Finding the biaxial strain in the (001) plane at which MgZn4CdO6 (P2/m) has the desired in-plane stress

For MgZn4CdO6 (P2/m), the biaxial strain in the (001) plane is sought at which the in-plane stress equals 2.315 GPa to within 0.500 GPa. The calculations use PBEsol in VASP 6.6.1. Calculations are possible at -1.6, -0.8, +0.8 and +1.6 % and at no other settings.

Starting at -1.6 %, the result is -5.017 GPa.
It is known that more stretching needs more tensile stress. With the current value too low, this points to -0.8 % as the next setting, which gives -2.451 GPa.
By a linear estimate from the last two runs, the target lies near +0.69 %. The closest available setting, +0.8 %, gives 2.338 GPa.
The result lies within the tolerance of the target value, so the search is complete after three runs.